For BN (P6_3/mmc), we search for the biaxial strain in the (0001) plane that yields a volume per atom of 9.916 Å³, allowing a deviation of 0.040 Å³. Each trial is a calculation with rVV10 in the unnamed plane-wave code. In answering it, we can draw only on calculations at 0, +1.2, +2.4 and +3.6 %, the settings at which runs are possible.

Starting at +1.2 %, we obtain 9.408 Å³. The result up to this point is too low. It is known that stretching a crystal usually gives it more volume, so the setting has to be shifted accordingly, and with +2.4 % the calculation gives 9.649 Å³. A linear estimate from the last two runs places the target at roughly +3.7 %, so the next run is at the nearest available setting, +3.6 %. It gives 9.892 Å³. With this result inside the tolerance, the search stops, having taken three runs in total.